We seek, among 14 crystals of space group C2/m, one whose effective hole mass is 0.447 mₑ within 0.080 mₑ, calculating the effective hole mass of one candidate at a time with PBE in CP2K. The geometries used here come from a relaxation with PBEsol.

Minimum direct gap of the candidates, from earlier calculations:

| candidate | minimum direct gap (eV) |
|---|---|
| LuGaO3 | 2.88 |
| K4CuAgP2 | 1.25 |
| LuY5Ta2O14 | 3.53 |
| Nb2O5 | 2.87 |
| TiO2 | 2.95 |
| Zr2TiGeO8 | 1.45 |
| HfSiGe4N8 | 1.02 |
| SiSn3O8 | 1.20 |
| Sc4InN5 | 1.35 |
| Mg5ZnO6 | 3.80 |
| Sc3InN4 | 1.44 |
| HfGeO4 | 3.80 |
| Y5ScTa2O14 | 3.51 |
| In2Ge2O7 | 2.00 |

In earlier results for crystals of space group C2/m, the effective hole mass is mostly larger where the minimum direct gap is larger. This is used to select among the candidates.

The first candidate is LuY5Ta2O14. Its effective hole mass: 2.241 mₑ. Since the last result is too high, the next candidate has a smaller minimum direct gap: Sc3InN4, at 1.44 eV, giving 0.432 mₑ. The target is 0.447 mₑ, and this crystal meets it. Total: two runs.